Objective: find the biaxial strain in the (010) plane at which the mean nearest-neighbour distance of Cu2AuPd6Sn3 (Pmmm) reaches 2.751 Å within 0.003 Å. Each run is an r2SCAN calculation in the unnamed code. Runs are available only at the following settings: -2.25, -1.5, -0.75 and 0 %.

At 0 %, the calculated value is 2.768 Å.

Because stretching a crystal usually moves its atoms apart, and the value obtained so far is too high, the search moves to −0.75 %. This run gives 2.751 Å. This meets the target within the tolerance, which concludes the search.